**Thickness of a film with (001) faces as a control on the electron affinity of BaS (rock salt)**

Calculations with r2SCAN in GPAW 26.7.0 serve to locate the thickness of a film with (001) faces at which BaS (rock salt) reaches an electron affinity of 1.90 eV, within 0.01 eV. Only the settings 9.6, 12.9, 16.1 and 19.3 Å were available for the runs.

The first run, at 19.3 Å, gives 1.98 eV.

A value above the target came from the very first run, which used an extreme setting. Only the settings on the opposite side are left, and 12.9 Å is tried next, giving 1.90 eV.

This is within the tolerance, and the search ends after two runs.